# Required pressure for a target density in GaAlP2 (R3m)

For GaAlP2 (R3m), which pressure gives a density of 3.358 g/cm³ within 0.010 g/cm³? Calculations with revPBE+D3(BJ) in CP2K answer this. Results can be obtained only for 0, 1.5, 3 and 6 GPa.

Start at 0 GPa. Result: 3.324 g/cm³.
The value so far is too low. Since pressure raises the density, the next setting is 1.5 GPa. It gives 3.377 g/cm³.
No available setting hits the target. 3.358 g/cm³ lies between the results of the adjacent settings 0 GPa and 1.5 GPa, and both are outside the tolerance. The nearer one is 1.5 GPa, at 3.377 g/cm³. A linear estimate places the target at about 1.0 GPa.